To identify which of 9 crystals of four elements reaches a maximum zone-centre phonon frequency without LO shift of 263.66 cm⁻¹ within 20.00 cm⁻¹, the maximum zone-centre phonon frequency without LO shift is calculated candidate by candidate with PET-OMat-S as implemented in UPET.

Earlier calculations provide the bulk modulus for each candidate, as summarized below.

```json
[
  {"candidate": "Hf2TiCN2", "structure": "P3m1", "bulk modulus (GPa)": 239},
  {"candidate": "Ca2TiRuO6", "structure": "P4/mmm", "bulk modulus (GPa)": 174},
  {"candidate": "MgPb2SeS2", "structure": "P-3m1", "bulk modulus (GPa)": 54},
  {"candidate": "In2CoNiBi2", "structure": "R3m", "bulk modulus (GPa)": 69},
  {"candidate": "Ta2Nb3MoC6", "structure": "P3m1", "bulk modulus (GPa)": 300},
  {"candidate": "AlGaSbP", "structure": "Pmm2", "bulk modulus (GPa)": 59},
  {"candidate": "Co3NiSb3As5", "structure": "Pm", "bulk modulus (GPa)": 108},
  {"candidate": "ZrHfCu2Si4", "structure": "P4mm", "bulk modulus (GPa)": 128},
  {"candidate": "Ti2AlPt2P", "structure": "R3m", "bulk modulus (GPa)": 138}
]
```

Earlier results for crystals of four elements show that those with a higher bulk modulus mostly have a higher maximum zone-centre phonon frequency without LO shift. This trend was used to guide the choice of candidates.

1. A value of 649.89 cm⁻¹ is found for the first candidate, Ta2Nb3MoC6.
2. The value is too high, and Ti2AlPt2P, having a lower bulk modulus of 138 GPa, is therefore examined. It gives 319.53 cm⁻¹.
3. From a straight line through the last two points, the target is expected near a bulk modulus of 111 GPa. Among those remaining, Co3NiSb3As5 (108 GPa) is nearest, and its calculation gives 293.70 cm⁻¹.
4. A straight line through the last two results places the target at a bulk modulus of about 73 GPa. Of the remaining candidates, In2CoNiBi2 comes nearest (69 GPa) and gives 158.07 cm⁻¹.

No further crystal was identified. From the results obtained so far and the rule used to guide the search, the desired crystal is expected to have a bulk modulus between 69 GPa and 108 GPa, yet none of the remaining candidates falls in this interval. The closest value was found for Co3NiSb3As5, at 293.70 cm⁻¹.